This section looks for the biaxial strain in the (001) plane that brings the strain normal to the plane of W7Mo (C2/m) to 1.581 % within 0.200 %. Each run is an r2SCAN calculation in the unnamed code. Calculations are limited to this set: -2.4, -1.2, +1.2 and +2.4 %.

Our starting point is -1.2 %, with a result of 1.010 %.

It helps to remember that a crystal that is stretched in a plane usually gets thinner across it. Our value is too low, so -2.4 % is the next setting on the right side, and it gives 2.159 %.

The search ends without a match. The results for -2.4 % and -1.2 %, which sit next to each other, bracket the target of 1.581 %, yet both miss it by more than the tolerance. -1.2 % is closer, at 1.010 %, and a linear estimate puts the target at about -1.8 %.